The question is which of 16 crystals that contain phosphorus has a maximum zone-centre phonon frequency without LO shift of 273.28 cm⁻¹, within 20.00 cm⁻¹. I calculate the maximum zone-centre phonon frequency without LO shift for one candidate at a time with PET-OMat-S in UPET 0.3.1.

Known beforehand is the mean atomic mass of each candidate, as listed here:

| candidate | structure | mean atomic mass (u) |
|---|---|---|
| Ga2In2SbAs2P | Pmm2 | 83.96 |
| Ga2SbAs2P | I-4m2 | 73.67 |
| Ga4As3P | P-43m | 66.83 |
| In4Sb2AsP | Pmm2 | 101.09 |
| GaInP2 | R3m | 61.62 |
| Mo2AsP | Pmc2_1 | 74.45 |
| Al4As3P | Amm2 | 45.46 |
| Ga3Sb2As4P | R3m | 78.34 |
| Al5In3P8 | Cm | 45.45 |
| CsFeMoP2 | I-4m2 | 69.33 |
| MgAuP | P-62m | 84.08 |
| Ga3BSbP3 | P3m1 | 54.33 |
| Na6SbPTe8 | Amm2 | 81.97 |
| Sc2BeP2S | P-6m2 | 32.16 |
| Ga5BP6 | P3m1 | 45.44 |
| AlIn4AuAs5P | Cm | 90.73 |

For crystals that contain phosphorus, earlier results show the mean atomic mass and the maximum zone-centre phonon frequency without LO shift mostly moving in opposite directions: a higher mean atomic mass, a lower maximum zone-centre phonon frequency without LO shift. I choose the candidates with this in mind.

I begin with AlIn4AuAs5P and obtain a maximum zone-centre phonon frequency without LO shift of 324.15 cm⁻¹. Since the result exceeds the target, I choose In4Sb2AsP, with a higher mean atomic mass of 101.09 u. It yields 264.77 cm⁻¹. The result is close enough to 273.28 cm⁻¹, so this crystal is my answer.